We search 14 crystals of four elements for a minimum direct gap of 0.99 eV, within 0.10 eV, using LAK calculations in VASP, one candidate after another. Structures were not relaxed with the method used here but earlier, with PBEsol. The following table gives the mean atomic mass, which is known in advance for all candidates:

\begin{tabular}{lrr}
\hline
candidate & structure & mean atomic mass (u) \\
\hline
Sr2TiSnO6 & Fm-3m & 44 \\
LiHf2AlO6 & Pmm2 & 49 \\
Y2ZrHfO7 & Cm & 51 \\
Al2Ga4SbAs5 & Pm & 69 \\
InSi2SbO8 & I-4m2 & 35 \\
Pb6Te2Se3S & Pm & 147 \\
Li6HS2Br & C2 & 19 \\
Y2GaInN4 & R3m & 52 \\
AlGaInSb3 & Imm2 & 96 \\
Na2TaNbO6 & P4/mmm & 42 \\
NaTi2BiO6 & R3 & 42 \\
AlGaIn2N4 & P3m1 & 48 \\
Li6HS2Cl & C2 & 14 \\
Ba2SrTi3O9 & Cmmm & 43 \\
\hline
\end{tabular}

For crystals of four elements, the mean atomic mass and the minimum direct gap mostly move in opposite directions in earlier results, with a higher mean atomic mass going with a smaller minimum direct gap. The choice below follows this. Starting with AlGaInSb3, the result is 0.85 eV. The result is too low, so the search moves to a lower mean atomic mass. For Al2Ga4SbAs5, with 69 u, the value is 1.01 eV. This crystal matches the target of 0.99 eV within the tolerance, so it is the one we were looking for.